Using SevenNet 0.13.0 with SevenNet-0, candidates from 10 crystals of space group R-3m that contain molybdenum are calculated one by one until one has a density of 11.063 g/cm³ within 0.200 g/cm³.

Each candidate's mean atomic mass is known in advance and listed below.

```
candidate,mean atomic mass (u)
CrMoN2,44
TiTaW2Mo4,123
Ru3Mo2,99
Al2Mo5,76
CrMoC2,43
MoB3,32
WMo,140
TaMoCN,76
Nb2Co3Mo,76
MoB2,39
```

Earlier results for crystals of space group R-3m that contain molybdenum show that those with a higher mean atomic mass mostly have a higher density. This guides the choice.

1. First up: CrMoN2, with a density of 7.813 g/cm³.
2. That is too low, so a crystal with a higher mean atomic mass is next: Ru3Mo2, whose mean atomic mass is 99 u. It gives 11.121 g/cm³.

With a result matching 11.063 g/cm³, this crystal is the one looked for. It took two runs.